## Finding the strain along [11-20] under uniaxial stress that gives HfSnS4 (P-3m1) a target volume per atom

The task is to find the strain along [11-20] under uniaxial stress at which HfSnS4 (P-3m1) has a volume per atom of 22.75 Å³, to within 0.02 Å³. The calculations use r2SCAN+D3(BJ) in VASP. Only -1.6, -0.8, 0, +0.8 and +1.6 % can be chosen as settings for a run.

Our first calculation is at -1.6 %. It gives 22.36 Å³. The current value is too low, and since stretching a crystal usually gives it more volume, we choose 0 % for the next run. It yields 22.57 Å³. A straight line through the last two runs reaches the target at about +1.37 %. The nearest setting available is +1.6 %, and it gives 22.76 Å³. This matches the target of 22.75 Å³ within the tolerance, so the search stops after three runs.